### Finding the thickness of a hydrogen-capped film with (110) faces that gives Si (diamond) a wanted minimum direct gap

Calculations with optB88-vdW in SIESTA are used to determine the thickness of a hydrogen-capped film with (110) faces at which the minimum direct gap of Si (diamond) comes to 1.14 eV, within a tolerance of 0.04 eV. Runs can be made at 3.8, 7.7, 11.5 and 15.4 Å, but not at values in between or beyond these.

The first run, at 3.8 Å, gives 2.25 eV. An extreme setting was used for the first run, and the value it produced is too high. This leaves settings on one side only, and the natural next step is 11.5 Å. That run gives 1.12 eV. This lies within the tolerance of the target, so the search ends here.